## Locating a desired refractive index among crystals of space group P6_3/mmc

We sought, among 11 crystals of space group P6_3/mmc, one with a refractive index of 2.164, within 0.040. The refractive index was calculated for one candidate at a time, using PBEsol in the unnamed code. The minimum direct gap of each candidate, known from earlier calculations, is listed in the following table.

```
candidate  minimum direct gap (eV)
Zr2SN2                        1.57
LiTaO2                        1.92
Al11InO17                     3.85
LiO                           2.21
Ba3BPO3                       1.66
AlInO3                        2.61
NaTaO2                        1.36
LaAgO2                        2.99
AlAuS2                        1.65
CaTe                          2.34
ScInO3                        2.35
```

The choice of the next candidate was based on earlier results for crystals of space group P6_3/mmc, in which a larger minimum direct gap mostly accompanies a lower refractive index.

For AlInO3, the first candidate, the calculated refractive index is 2.001. Next, CaTe was chosen for its smaller minimum direct gap of 2.34 eV, since the previous value was too low. It yields 2.262. Following the linear estimate of about 2.44 eV for the minimum direct gap, the next candidate was ScInO3 (2.35 eV), which yields 2.170. No other candidates were needed, because this crystal meets the target of 2.164 within the tolerance.